# Finding the thickness of a film with (001) faces that gives Cs2Te (Pnma) a chosen electron affinity

The aim here is to find the thickness of a film with (001) faces at which the electron affinity of Cs2Te (Pnma) reaches 0.94 eV, to within 0.02 eV. This was done with calculations using PBEsol in VASP. It should be said that runs could only be carried out at 5.7, 11.4, 17.1 and 22.8 Å, and no intermediate settings were considered.

At 22.8 Å, the first calculation gives 1.37 eV. The first run used the setting at one end of the available range, and the value it gave was too high. This meant that only the settings on one side of it were left to try, so the next run used 11.4 Å, which gave 1.29 eV. Since the last step did not go far enough, the next run was at 5.7 Å, further on. The result is 0.93 eV. The result is within the tolerance of the target, so the search finished after three runs.